**Finding the biaxial strain in the (11-20) plane that gives WN (WC type) a target density**

Question: at which biaxial strain in the (11-20) plane does the density of WN (WC type) come to 15.80 g/cm³, within 0.01 g/cm³? I answer it with CHGNet 0.3.0 calculations in the chgnet package. Runs are possible at -1.5, -1, -0.5 and 0 % only.

At -1.5 % the result is 15.98 g/cm³. I need to correct a value that is too high. Given that stretching a crystal usually lowers its density, the setting to try is -0.5 %. It yields 15.85 g/cm³.

A straight line through the last two runs reaches the target at about -0.12 %. The nearest setting available is 0 %, which gives 15.79 g/cm³. That meets the target of 15.80 g/cm³, and I end the search.